Here the goal is a density of 7.571 g/cm³ for Nd2O3 (P-3m1), within 0.008 g/cm³, and the setting to vary is biaxial strain in the (0001) plane. All runs use PBEsol in VASP 6.6.1. Runs were only possible at 0, +0.5, +1 and +1.5 %, so the answer is limited to those points.

First try: 0 %, which gives 7.742 g/cm³. The value so far is too high. Since stretching a crystal usually lowers its density, the next setting to try is +1 %, which gave 7.679 g/cm³. Still short of the target after a step the right way, so the run goes on to +1.5 %. It gives 7.575 g/cm³. That meets the target: +1.5 % gives 7.575 g/cm³, after three runs.